**A search among crystals of space group R3m that contain tellurium for a chosen elastic constant C12**

We look among 11 crystals of space group R3m that contain tellurium for one with an elastic constant C12 of 34.2 GPa, within 0.6 GPa. The elastic constant C12 is calculated with PBEsol in the unnamed plane-wave code, one candidate after another. As a starting point, earlier calculations supply the mean nearest-neighbour distance of each candidate, summarised below.

```
candidate    mean nearest-neighbour distance (Å)
Zn5Cd2Te7                                 2.6514
Zn2Cd3Te3S2                               2.5529
InAuTe2                                   2.7464
Al4CdAs4Te                                2.4954
Hg5TeSeS3                                 2.5892
HgCdTe2                                   2.8130
MgTe                                      2.7874
Mg4Zn3CdTe8                               2.6892
ZnTe                                      2.6248
Cd5Te2Se2S                                2.6488
Zn4TeSe3                                  2.4576
```

We know from earlier results that, within crystals of space group R3m that contain tellurium, a larger mean nearest-neighbour distance usually comes with a lower elastic constant C12, and we let this guide the choice. The search opens with Mg4Zn3CdTe8, which gives 30.1 GPa. To raise the value, the next candidate is ZnTe, with a smaller mean nearest-neighbour distance, namely 2.6248 Å. Its result is 36.7 GPa. A straight line through the last two results puts the target at a mean nearest-neighbour distance of about 2.6492 Å. Of the candidates left, Cd5Te2Se2S comes nearest, at 2.6488 Å, and it gives 37.5 GPa. Contrary to the rule of thumb, Cd5Te2Se2S takes us further from the target. The mean nearest-neighbour distance evidently does not decide the matter alone, and we continue. We are above the target, so a crystal with a larger mean nearest-neighbour distance comes next. For Zn5Cd2Te7, with 2.6514 Å, the value is 34.5 GPa. With this value inside the tolerance, the search is complete after four runs, and this crystal is the one sought.